**Adjusting biaxial strain in the (010) plane in MgCdF4 (Cmmm) until the mean nearest-neighbour distance matches the target**

Target for MgCdF4 (Cmmm): a mean nearest-neighbour distance of 2.015 Å, within 0.005 Å. I change the biaxial strain in the (010) plane and calculate each setting with PBEsol in Quantum ESPRESSO. For this, I am restricted to runs at -3, -1.5, 0, +1.5 and +3 %.

Run 1 at 0 %: 2.039 Å. The current value is too high, and stretching a crystal usually moves its atoms apart. That points me to −1.5 %, which came out at 2.013 Å. That matches 2.015 Å within tolerance. Done. Interpolated between the runs, the setting for exactly 2.015 Å is about −1.38 %.